Finding a target minimum direct gap among crystals that contain sulfur

Goal: pick, from 12 crystals that contain sulfur, a crystal with a minimum direct gap of 1.7 eV within 0.1 eV. The minimum direct gap comes from PBE0@PBE runs in GPAW 26.7.0, one candidate at a time. Before these runs, r2SCAN relaxes each crystal structure. Below, the table shows the mean atomic mass already available for all candidates.

| candidate | mean atomic mass (u) |
|---|---|
| AlAgSeS (Cc) | 61.5 |
| La2SO2 (P-3m1) | 68.4 |
| Cd3Se2S (P3m1) | 87.9 |
| K2S (antifluorite) | 36.8 |
| CdZnS2 (P-4m2) | 60.5 |
| YSF (R-3m) | 46.7 |
| MgCdSeS (P3m1) | 61.9 |
| SrMgS2 (P4/mmm) | 44.0 |
| CaCdHg6S8 (P-42m) | 100.8 |
| AlAuSeS (Cc) | 83.7 |
| Mg3Zn3Cd2S8 (Cmm2) | 46.9 |
| KHgS (C2/m) | 90.6 |

Earlier results show a trend within crystals that contain sulfur. A higher mean atomic mass mostly comes with a smaller minimum direct gap, which points to the next candidate.

We start with AlAgSeS, which gives 3.4 eV. That is too high, so the next candidate has a higher mean atomic mass: KHgS, at 90.6 u. It gives 2.5 eV. The result exceeds the target. We move to a higher mean atomic mass and take CaCdHg6S8 (100.8 u), which yields 1.7 eV. That result matches the target within the tolerance, and this crystal is the one the search looks for.